Searching among crystals that contain arsenic for a chosen minimum optical phonon frequency

The task is to find, among 11 crystals that contain arsenic, one with a minimum optical phonon frequency of 25.2 cm⁻¹, give or take 4.0 cm⁻¹. Candidates are calculated one by one with PET-OMat-S+D3(BJ) in UPET. Here are the candidates alongside their mean nearest-neighbour distance, as found in earlier calculations.

```json
[
  {"candidate": "CaMgAsI (Pmm2)", "mean nearest-neighbour distance (Å)": 2.712},
  {"candidate": "Al5AsP4 (Imm2)", "mean nearest-neighbour distance (Å)": 2.368},
  {"candidate": "Ga12BiSb2As3P6 (P1)", "mean nearest-neighbour distance (Å)": 2.410},
  {"candidate": "BaSr2AsP (P4mm)", "mean nearest-neighbour distance (Å)": 2.966},
  {"candidate": "AlInAs2 (P-4m2)", "mean nearest-neighbour distance (Å)": 2.512},
  {"candidate": "AlBAsN (Amm2)", "mean nearest-neighbour distance (Å)": 1.671},
  {"candidate": "In3AsP2 (Pmm2)", "mean nearest-neighbour distance (Å)": 2.569},
  {"candidate": "CaMg2As2 (P-3m1)", "mean nearest-neighbour distance (Å)": 2.711},
  {"candidate": "Ga3InAs4 (P-43m)", "mean nearest-neighbour distance (Å)": 2.496},
  {"candidate": "Si2AsP (Cm)", "mean nearest-neighbour distance (Å)": 2.300},
  {"candidate": "Ga5InBi3As3 (P3m1)", "mean nearest-neighbour distance (Å)": 2.586}
]
```

Looking at earlier results for crystals that contain arsenic, a larger mean nearest-neighbour distance generally comes with a lower minimum optical phonon frequency. This trend, limited to crystals that contain arsenic, shapes the search.

1. The search opens with AlInAs2, and the result is 61.6 cm⁻¹.
2. Since the value is above the target, a crystal with a larger mean nearest-neighbour distance comes next. CaMgAsI, whose mean nearest-neighbour distance is 2.712 Å, yields 23.7 cm⁻¹.

CaMgAsI meets the target with 23.7 cm⁻¹, after two runs.